The question: at which strain along [100] under uniaxial stress does the density of HfSn3O8 (Pm) reach 4.944 g/cm³, within 0.008 g/cm³? Calculations with PBE in the unnamed code answer it. Only the settings -1.6, -0.8, 0, +0.8 and +1.6 % are open to us.

First run: at 0 %, the result is 4.884 g/cm³. At this point the value is too low. A known fact helps here: stretching a crystal usually lowers its density. It points the search toward -1.6 %. The value for -1.6 % is 4.960 g/cm³. One result at -1.6 % and one at 0 % enclose the target. The next setting, -0.8 %, lies in between. It yields 4.921 g/cm³. The search ends without a match. Settings -1.6 % and -0.8 % sit next to each other. Their results enclose 4.944 g/cm³. Neither is close enough. The best run is -1.6 %, giving 4.960 g/cm³. A linear estimate places the target at about -1.27 %.